I want to find, among 9 crystals of four elements, one with a Debye temperature of 368.29 K within 10.00 K. Each candidate is calculated separately with PBE in the unnamed plane-wave code.

Earlier calculations give the volume per atom of each candidate, as listed below.

<table>
<tr><th>candidate</th><th>structure</th><th>volume per atom (Å³)</th></tr>
<tr><td>Ca2YInTe5</td><td>P2_1</td><td>32.9</td></tr>
<tr><td>Li4GeCS6</td><td>Cm</td><td>20.4</td></tr>
<tr><td>YSc4AlN6</td><td>Cm</td><td>11.6</td></tr>
<tr><td>GaInCu2O4</td><td>P-3m1</td><td>12.8</td></tr>
<tr><td>NaLiSc2Te4</td><td>P4/mmm</td><td>26.6</td></tr>
<tr><td>Mg2ZnCdO4</td><td>Amm2</td><td>13.9</td></tr>
<tr><td>BeCdSn2P4</td><td>I-4</td><td>23.0</td></tr>
<tr><td>CaMgNb2P4</td><td>P4/mmm</td><td>18.0</td></tr>
<tr><td>Al2InCuO4</td><td>P-6m2</td><td>11.2</td></tr>
</table>

In earlier results for crystals of four elements, the Debye temperature is mostly lower when the volume per atom is larger. This tells me which candidate to try.

The first candidate is BeCdSn2P4. Its Debye temperature is 341.96 K. The value is too low, so the next candidate is Li4GeCS6, with a smaller volume per atom of 20.4 Å³. It yields 273.49 K. With Li4GeCS6 I went further from the target, contrary to the rule of thumb. The volume per atom alone does not decide the matter, and I go on. To bring the value up I need a smaller volume per atom, so I calculate Mg2ZnCdO4 (13.9 Å³) and find 367.84 K. This is the crystal I was looking for, found after three runs.